### The biaxial strain in the (0001) plane at which LaGaO3 (R-3c) reaches a target minimum direct gap

At which biaxial strain in the (0001) plane does the minimum direct gap of LaGaO3 (R-3c) come to 3.23 eV, within 0.04 eV? We determine this with PBEsol in FLEUR. A relaxation with r2SCAN provides the crystal structures used here. Only the settings 0, +1.2, +2.4 and +3.6 % are open to calculation.

At 0 %, the first run yields 3.79 eV. A first result above the target at the outermost setting leaves only one direction open. The search therefore turns to +2.4 % and finds 3.23 eV. The value falls within the tolerance, and the search concludes here.